At which share of Te replaced by Se does the volume per atom of TaCu3Te4 (P-43m) come to 23.703 Å³, within 0.200 Å³? Calculations with PET-OMat-S+D3(BJ) in UPET answer the question. Runs exist only at the following settings: 0, 25, 50, 75 and 100 %.

The search begins at 100 %, which gives 21.523 Å³. The search opens at the extreme setting, and the result falls short of the target. Settings on one side are all that is left, and the next run, at 75 %, yields 22.309 Å³. A straight line through the last two runs reaches the target at about 31 %. The nearest available setting is 25 %, which gives 23.811 Å³. This lies within the tolerance, so the search stops.